Using PBEsol in GPAW, we look for the pressure at which the Fermi velocity of ZrMoN2 (R-3m) equals 4.95 ×10⁵ m/s to within 0.02 ×10⁵ m/s. We can run the calculation at 0, 5, 10 and 20 GPa, and at no other setting.

Our starting point is 10 GPa, which gives 5.13 ×10⁵ m/s.
The value is above the target. With only one point we cannot tell the direction, so we try 0 GPa next and get 4.95 ×10⁵ m/s.
The result lies within the tolerance, which completes the search after two runs.